**Finding the biaxial strain in its plane that gives InSe (single layer) a chosen minimum direct gap**

For InSe (single layer), the minimum direct gap should reach 1.672 eV, within 0.010 eV. The task is to find the biaxial strain in its plane at which this happens. Each run is a vdW-DF-cx calculation in VASP. The set of possible settings is -0.5, 0, +0.5 and +1 %, and no others can be run.

At 0 %, the first run gives 1.753 eV. This is too high. One result is not enough to tell which way to change the setting. I therefore tried +1 %, which gives 1.582 eV. The last two runs define a straight line. This line reaches the target at roughly +0.47 %. The run at the nearest setting, +0.5 %, gives 1.667 eV. This is within the tolerance. The search is complete.

All runs are collected in the following table. They appear in the order in which they were done.

| strain (%) | minimum direct gap (eV) |
|---|---|
| 0 | 1.753 |
| 1 | 1.582 |
| 0.5 | 1.667 |